The question considered here is which strain along [010] under uniaxial stress brings the volume per atom of Zr2TiNiSi4 (Pm) to 15.64 Å³, to within 0.01 Å³. It is answered by calculations in SIESTA with PBE. Runs were possible at -3, -2, -1 and 0 % only, and the discussion below is confined to these settings.

As a starting point, the calculation at -2 % gives 15.60 Å³.

At 0 %, the calculation gives 15.69 Å³. This setting was selected because the preceding value was too low and because stretching a crystal usually gives it more volume.

A straight line through the last two results reaches the target at about -1.1 %. The nearest available setting is -1 %, which gives 15.65 Å³.

The deviation from the target is within the tolerance. The search is accordingly complete after three runs.